Finding a crystal with a chosen transverse speed of sound among crystals of two elements

Our question: which of 15 crystals of two elements has a transverse speed of sound of 3.677 km/s, within 0.100 km/s? We calculate the transverse speed of sound for one candidate at a time, with r2SCAN in GPAW.

Each candidate's mean nearest-neighbour distance is known from earlier calculations. The table lists them.

```
candidate            mean nearest-neighbour distance (Å)
SiSn (P3m1)                                        2.519
YPd3 (Cu3Au type)                                  2.899
Au3Pd (Cu3Au type)                                 2.892
LiAg7 (Fm-3m)                                      2.888
OsAs2 (Pnnm)                                       2.452
TaC (NiAs type)                                    2.275
LiH (rock salt)                                    2.011
CaPd2 (cubic Laves)                                2.874
GeC (wurtzite)                                     1.977
GaAs (wurtzite)                                    2.456
GeSn (Pmma)                                        2.596
LaZn (CsCl type)                                   3.250
NbP2 (I4/mmm)                                      2.670
CeB6 (Pm-3m)                                       1.835
LiMg (CsCl type)                                   2.977
```

We can use a trend seen in crystals of two elements. Those with a larger mean nearest-neighbour distance mostly have a lower transverse speed of sound.

1. We start with GeC. The result is 5.276 km/s.
2. Since the value exceeds the target, the next candidate should have a larger mean nearest-neighbour distance. This is OsAs2, at 2.452 Å, which yields 3.498 km/s.
3. To bring the value up, the next candidate has a smaller mean nearest-neighbour distance: TaC (2.275 Å). The result is 3.704 km/s.

This crystal meets the target, 3.677 km/s, and we stop after three runs.